I used LDA in CP2K to find which of 11 crystals of three elements reaches a maximum zone-centre phonon frequency without LO shift of 616 cm⁻¹. The tolerance was 20 cm⁻¹, and each run covered one candidate. The mean atomic mass is already known for each candidate. Here it is:

```
candidate  structure  mean atomic mass (u)
MgSnO2          P4mm                 43.75
Al2TlP3        I-4m2                 58.54
ZnSnO2          I4mm                 54.02
Cd2PI           P3m1                 95.67
Ga3InS4         P3m1                 56.53
Ga3AlAs4        P3m1                 66.98
ZnHg3Te4        Amm2                147.19
GeSnO3          Amm2                 47.87
GaSbN2          P3m1                 54.87
PbSnS2          R-3m                 97.51
TiAsCl          P3m1                 52.75
```

For crystals of three elements, earlier results link the two properties in opposite directions. Those with a higher mean atomic mass mostly have a lower maximum zone-centre phonon frequency without LO shift. I picked candidates on that basis.

The search began with Al2TlP3. That gives 434 cm⁻¹. This falls short. MgSnO2 has a lower mean atomic mass, 43.75 u, so I tried it next. It gives 610 cm⁻¹. That settles it, after two runs in total.